# Finding the biaxial strain in the (0001) plane that gives GaInCu2O4 (P-3m1) a chosen minimum direct gap

For GaInCu2O4 (P-3m1), a minimum direct gap of 0.82 eV is targeted, with a tolerance of 0.01 eV. The biaxial strain in the (0001) plane is varied, and each setting is calculated with PBE in GPAW. The calculations are available only at the following settings: -2.4, -1.2, 0, +1.2 and +2.4 %.

The first run, at -2.4 %, gives 0.89 eV.

The first run was made at an extreme setting. Its result was too high. This left only the settings on one side as candidates. The next choice was 0 %, which gave 0.82 eV. This result lies within the tolerance, so the search ends here.